At which strain along [100] under uniaxial stress does the density of YBiTeO2 (I4mm) come to 7.861 g/cm³, within 0.004 g/cm³? This was determined from PBE+D3(BJ) calculations in GPAW. Runs can only be performed at the following settings: 0, +0.8, +1.6 and +2.4 %.

At +1.6 %, a value of 7.833 g/cm³ is obtained. The value so far is too low. Since stretching a crystal usually lowers its density, the next run uses 0 %, which gives 7.889 g/cm³. From a straight line through the two most recent results, the target should be met near +0.80 %. The run was made at +0.8 %, the nearest possible setting, giving 7.861 g/cm³. The result is close enough to the target of 7.861 g/cm³, and three runs were needed in total.